# Finding the biaxial strain in the (0001) plane at which ScAlGa2N4 (R3m) reaches a target mean nearest-neighbour distance

I looked for the biaxial strain in the (0001) plane that brings the mean nearest-neighbour distance of ScAlGa2N4 (R3m) to 2.1236 Å, within 0.0010 Å, using PET-MAD-S 1.6 in UPET 0.3.1 and trying one setting after another. Bear in mind that the calculations can be set up at -0.8, 0, +0.8 and +1.6 % and at no other settings.

I started at 0 % and got 2.1038 Å.

The value so far was too low, and since stretching a crystal usually moves its atoms apart, the next setting had to lie on the side that corrects this. I chose +0.8 %, which gave 2.1136 Å.

A linear estimate from the last two runs gives roughly +1.62 %, and since +1.6 % is the nearest available setting, I ran that and obtained 2.1233 Å.

Since this lies within the tolerance, the search was complete after three runs.